Among 12 crystals that contain lead, I look for one whose effective electron mass is 0.670 mₑ within 0.030 mₑ. Each candidate gets its own GLLB-SC calculation in GPAW 26.7.0. For the structures, I used the result of a relaxation with PBEsol done before these runs.

From earlier calculations I already have the minimum direct gap for every candidate:

```
candidate   structure  minimum direct gap (eV)
CdPbSe2          P3m1                    2.562
SiPbO4            I-4                    4.383
ZnPbS2          P-4m2                    2.508
ZrSnPb2O6        P4mm                    4.659
Zn5PbTe5Se       P3m1                    0.765
HgPbSe2          P3m1                    1.225
CdPb5Te6         C2/m                    1.331
MgPbSe2          R-3m                    1.811
MgPbSeS           R3m                    2.101
CdSn2PbS4        C2/m                    1.274
TaPb2BiO6        Amm2                    3.308
Nb2PbO6            R3                    4.784
```

Among crystals that contain lead, a larger minimum direct gap has mostly gone with a larger effective electron mass in earlier results, and this guides my choice.

My first run is for ZnPbS2, and the result is 0.368 mₑ.

Too low, so I move to a larger minimum direct gap and pick CdPbSe2 (2.562 eV). The result is 0.390 mₑ.

The result is below the target. Next is TaPb2BiO6, with a larger minimum direct gap of 3.308 eV, which gives 0.689 mₑ.

That matches the target of 0.670 mₑ within the tolerance, and I stop after three runs.